At what biaxial strain in its plane does the electron affinity of ZrHfS4 (single layer) reach 5.348 eV, to within 0.007 eV? We answer this with calculations using LDA in SIESTA 5.4.2. Before these calculations, the structures were relaxed with a different method, PBEsol. We can carry out runs at -1, 0, +1 and +2 % and at no other settings.

We begin at 0 % and obtain 5.438 eV. We are above the target, and one run cannot show the way. A second run, at +1 %, gives 5.392 eV. Drawing a straight line through the last two results, we expect the target at roughly +2.0 %. We run at +2 %, the closest available setting, and obtain 5.346 eV. That is close enough to the target of 5.348 eV, so we stop.

All of these runs are gathered in the table that follows, listed in the order in which they were done.

```
strain (%),electron affinity (eV)
0,5.438
1,5.392
2,5.346
```